Question: which of 8 crystals that contain tungsten reaches an elastic constant C13 of 236.2 GPa, within 4.0 GPa? I answer it one calculation at a time, with PBEsol in CP2K 2026.2. From previous calculations, the candidates have the following formation energies:

| candidate | formation energy (eV/atom) |
|---|---|
| RuWN2 (P3m1) | -0.0364 |
| W2SiB (P-6m2) | -0.0769 |
| WSiO4 (I-4m2) | -2.0053 |
| WO3 (P4/nmm) | -2.2623 |
| AlWN2 (P3m1) | -0.7672 |
| WC (wurtzite) | 0.4418 |
| W2SiGe (P-6m2) | 0.0931 |
| WMoN2 (P3m1) | -0.3421 |

For crystals that contain tungsten, I know from earlier results that the elastic constant C13 is mostly higher when the formation energy is higher. I pick candidates accordingly.

The first calculation, for WO3, gives 97.8 GPa. Too low a result was obtained, and the next candidate, WC, was picked for its higher formation energy of 0.4418 eV/atom. Its result is 234.5 GPa. That matches 236.2 GPa, so the search ends here.